Mean nearest-neighbour distance of CoSi2 (fluorite) as a function of biaxial strain in the (001) plane

For CoSi2 (fluorite), the biaxial strain in the (001) plane is sought that gives a mean nearest-neighbour distance of 2.3332 Å, with a tolerance of 0.0007 Å. All runs use revPBE in VASP. No setting other than -1, -0.5, 0, +0.5 and +1 % can be used in the runs.

The first run is made at -0.5 % and gives 2.3254 Å. The current result is too low. It is known that stretching a crystal usually moves its atoms apart, so the search moves to +0.5 %, where the value is 2.3314 Å.

Drawing a straight line through the two latest results puts the target near +0.80 %, so the next run is at +1 %. It gives 2.3349 Å. The target of 2.3332 Å falls between the results for +0.5 % and +1 %, which are neighbouring settings, and no available setting lies between them. Both results miss the tolerance. The better of the two is +1 %, with 2.3349 Å, and a straight-line estimate puts the target at about +0.76 %.